Goal: find, among 8 crystals that contain copper, a crystal whose minimum direct gap is within 0.1 eV of 1.4 eV. The minimum direct gap of each candidate is calculated separately with rSCAN in GPAW 26.7.0. The geometries come from a prior relaxation with PBEsol.

The mean atomic mass of each candidate, known beforehand, is listed here.

```
candidate          mean atomic mass (u)
Y3CuTeSeS3 (P-6)                     70
AlGaCu2O4 (P-3m1)                    36
InCuSi2O6 (C2/c)                     33
TlCuO (Cmcm)                         95
Cu3AgO2 (R-3m)                       55
GaInCu2Se4 (I-4)                     78
CsCuBr3 (C222_1)                     87
GaCuSe2 (I-42d)                      73
```

The search draws on a trend seen earlier for crystals that contain copper: a higher mean atomic mass mostly comes with a smaller minimum direct gap.

First, GaInCu2Se4 is calculated. Its minimum direct gap is 0.3 eV. Too low. Next is AlGaCu2O4, whose mean atomic mass is lower at 36 u. Result: 2.6 eV. A straight line through the last two results puts the target at a mean atomic mass of about 58 u. Of the remaining crystals, Cu3AgO2 comes nearest (55 u) and gives 1.0 eV. After three runs, the search ends without a match. The results and the guiding rule place the required mean atomic mass between 36 u and 55 u, but no untried candidate falls in that interval. The nearest value came from Cu3AgO2, with 1.0 eV.